For InAlSb2 (Cm), we look for the biaxial strain in the (100) plane at which the density comes to 6.173 g/cm³, allowing a deviation of 0.007 g/cm³. Each run uses PBE in Quantum ESPRESSO 7.5. Calculations are available only at the following settings: -1, -0.5, 0, +0.5 and +1 %.

The first run, at 0 %, gives 6.156 g/cm³. Physics tells us that stretching a crystal usually lowers its density. With the current value too low, the search moves to -1 %, which gives 6.219 g/cm³.

Next, a straight line through the two latest points suggests about -0.27 %. The nearest available choice, -0.5 %, yields 6.189 g/cm³. Both neighbours, -0.5 % and 0 %, miss the target of 6.173 g/cm³, although it lies between their results. The nearer is -0.5 %, with 6.189 g/cm³. By linear interpolation, the target would be met at about -0.26 %.